At which pressure does the lattice parameter a of CF4 (C2/c) reach 8.3898 Å, within 0.0800 Å? Calculations with SevenNet-0+D3(BJ) in SevenNet answer this. The choice is limited to 0, 2, 4, 6 and 8 GPa, since these are the only settings at which runs can be made.

The result of the first run, at 8 GPa, is 7.9332 Å. Here the value is too low, and pressure usually shortens the lattice parameters. This points to 6 GPa as the next setting, which yields 7.9666 Å.

The last step went the right way but not far enough, so the next run is at 2 GPa, further on. It gives 8.2106 Å. The last two results, joined by a straight line, reach the target at about -0.9 GPa. A run at 0 GPa, the nearest setting, gives 8.5975 Å. No setting reaches the target of 8.3898 Å. The neighbouring settings 0 GPa and 2 GPa give results on either side of it, but neither lies within the tolerance. The closer of the two is 2 GPa, with 8.2106 Å. A straight line between the two results crosses the target at about 1.1 GPa.

All runs from the preceding steps appear in the table below, kept in the order in which they were made.

```
pressure (GPa)   a (Å)
8               7.9332
6               7.9666
2               8.2106
0               8.5975
```